## Which strain along [100] under uniaxial stress gives BeO (P4_2/mnm) the maximum zone-centre phonon frequency without LO shift I wanted

To find the strain along [100] under uniaxial stress that brings the maximum zone-centre phonon frequency without LO shift of BeO (P4_2/mnm) to 961.6 cm⁻¹ (within 0.5 cm⁻¹), I ran a series of PBEsol calculations in the unnamed code. I can only run the calculations at 0, +1.5, +3 and +4.5 %, so the answer has to come from one of those settings.

First I tried +1.5 %. That gives 965.1 cm⁻¹.
This is above the target, but one run isn't enough to know where to go, so the second run was at +3 %, giving 961.7 cm⁻¹.
This is close enough to 961.6 cm⁻¹, so no further runs were needed.